For SiC (zinc blende), we search for the share of Si replaced by Ge that yields a Young's modulus of 469.68 GPa, allowing a deviation of 5.00 GPa. Each trial is a calculation with r2SCAN in VASP. The calculations, however, can only be carried out at 0, 25, 50, 75 and 100 %, and at no other settings.

The first run, at 75 %, gives 396.07 GPa. Because the value falls short of the target and one point alone does not reveal the trend, we add a run at 100 %, which yields 375.44 GPa. Turning back to the other side follows from the last step having gone the wrong way. At 25 % the result is 444.23 GPa. The previous step moved toward the target without reaching it. We therefore continue to 0 %, where the result is 471.80 GPa. With this result inside the tolerance, the search stops, having taken four runs in total. The runs, interpolated, put the setting for exactly 469.68 GPa at approximately 1.9 %.